### Crystal selection by maximum gap near the Fermi level among indium-doped crystals

Using the unnamed code and HSE06, the maximum gap near the Fermi level is calculated for candidates from a set of 14 indium-doped crystals, one at a time, until a value within 0.10 eV of 0.65 eV is found.

Table: distance to the site's neighbours of each candidate, taken from earlier calculations.

\begin{tabular}{lrrr}
\hline
candidate & crystal structure & defect & mean distance to neighbours (Å) \\
\hline
Zn2GeSnAs4 & I-4 & In-doped, cell of 40 atoms & 2.614 \\
MgPb5Se4S2 & C2/m & In-doped, cell of 48 atoms & 3.014 \\
MgGeN2 & Pna2\_1 & In-doped, cell of 32 atoms & 2.106 \\
BaLa2PdO5 & P4/mbm & In-doped, cell of 36 atoms & 2.039 \\
BiFeO3 & R3c & In-doped, cell of 40 atoms & 2.151 \\
Bi2SeO2 & I4/mmm & In-doped, cell of 25 atoms & 2.265 \\
Zn2AlCuTe4 & I-42m & In-doped, cell of 40 atoms & 2.789 \\
GaCd2AgTe4 & I-42m & In-doped, cell of 32 atoms & 2.795 \\
Al4C3 & R-3m & In-doped, cell of 63 atoms & 2.060 \\
AlAg2BS4 & I-4 & In-doped, cell of 40 atoms & 2.431 \\
BN & wurtzite & In-doped, cell of 72 atoms & 1.914 \\
BP & zinc blende & In-doped, cell of 54 atoms & 2.304 \\
TiS2 & I4\_1/amd & In-doped, cell of 24 atoms & 2.603 \\
GaAgTe2 & I-42d & In-doped, cell of 32 atoms & 2.795 \\
\hline
\end{tabular}

The choice is guided by earlier results for indium-doped crystals: in these, the maximum gap near the Fermi level is mostly smaller where the distance to the site's neighbours is larger.

Run 1, In-doped Al4C3: 2.21 eV.

The value is too high. In-doped AlAg2BS4, with its larger distance to the site's neighbours of 2.431 Å, is calculated next and yields 2.98 eV.

The result for In-doped AlAg2BS4 moved away from the target, contrary to the rule of thumb. Distance to the site's neighbours therefore does not determine the outcome alone. The search continues. To lower the result, In-doped MgPb5Se4S2 is chosen, whose distance to the site's neighbours is larger (3.014 Å). Its value is 0.71 eV.

The search is complete: the crystal sought has been identified after three runs.